Calculations with PET-OMat-S in UPET 0.3.1, made one candidate at a time, are used to find which of 10 crystals of space group P4/mmm reaches a transverse speed of sound of 1.5 km/s, within 0.1 km/s. Here are the candidates alongside their volume per atom, as found in earlier calculations.

```json
[
  {"candidate": "CdCuO2", "volume per atom (Å³)": 11.9},
  {"candidate": "HfRuN2", "volume per atom (Å³)": 10.8},
  {"candidate": "Cr2Cu2C", "volume per atom (Å³)": 11.7},
  {"candidate": "HfTiB2", "volume per atom (Å³)": 13.0},
  {"candidate": "Zn2AuRe", "volume per atom (Å³)": 15.3},
  {"candidate": "TaRu", "volume per atom (Å³)": 16.0},
  {"candidate": "MnAl2Ag", "volume per atom (Å³)": 14.8},
  {"candidate": "Al2NiCu", "volume per atom (Å³)": 12.6},
  {"candidate": "Mn2NiPd", "volume per atom (Å³)": 13.7},
  {"candidate": "RuMo", "volume per atom (Å³)": 14.8}
]
```

Earlier results for crystals of space group P4/mmm show that those with a larger volume per atom mostly have a lower transverse speed of sound, which helps to guide the choice. We start with HfRuN2, which gives 3.2 km/s. To bring the value down, the next choice has a larger volume per atom: Zn2AuRe, at 15.3 Å³, giving 1.5 km/s. This is the crystal being sought, so the search ends here.